Candidate by candidate, PBE calculations in Quantum ESPRESSO test 8 films that contain tungsten for a surface energy within 0.080 J/m² of 2.932 J/m².

The table below shows the mean nearest-neighbour distance of every candidate, taken from earlier calculations.

| candidate | crystal structure | film | mean nearest-neighbour distance (Å) |
|---|---|---|---|
| NbW2(100) | Fmmm | 6.4 Å | 2.57 |
| TiWO4(001) | P2_1/c | 5.0 Å | 1.88 |
| TiWO5(100) | Pmn2_1 | 9.5 Å | 1.79 |
| WMo4(100) | C2/m | 19.4 Å | 2.67 |
| Ta4WC5(100) | I4/m | 7.1 Å | 2.09 |
| TaW(010) | Cmmm | 11.6 Å | 2.76 |
| ZrTiW2C4(010) | C2/m | 7.8 Å | 2.10 |
| VWN2(100) | Imm2 | 7.1 Å | 2.05 |

Among films that contain tungsten, a larger mean nearest-neighbour distance mostly goes with a higher surface energy, according to earlier results. The search uses this to pick its next candidate.

The search starts with TiWO5(100). Its surface energy is 0.683 J/m².

The result falls short. The next candidate, NbW2(100), has a larger mean nearest-neighbour distance of 2.57 Å and yields 3.549 J/m².

Too high. We turn to ZrTiW2C4(010), whose mean nearest-neighbour distance is smaller at 2.10 Å, and obtain 2.906 J/m².

With that, the search finds its crystal and ends.